The question is which biaxial strain in the (001) plane gives LiSbO2 (Pmma) a minimum direct gap of 2.030 eV, to within 0.020 eV, and it is answered by TPSS calculations in VASP 6.6.1. All structures had been relaxed with PBE before the properties were calculated with a different method. Calculations are available only at 0, +1, +2 and +3 %, so the answer has to be chosen from among these settings.

The search opens with a run at 0 %, which gives 2.226 eV. We started at one end of the available settings, and the value there is too high. Only the settings on the opposite side can help, so the next run uses +1 % and yields 2.163 eV. On a straight line through the last two points, the target lies at about +3.1 %. The closest setting we can use is +3 %, and there the result is 1.984 eV. With the target between the values at +1 % and +3 %, a run at +2 % in between is the natural next step. It yields 2.079 eV. Since no further setting lies between +2 % and +3 %, and neither of their results is within the tolerance of the target, no setting satisfies the condition. The closest is +3 %, which gives 1.984 eV. Linear interpolation between the two results suggests that 2.030 eV would be met at about +2.5 %.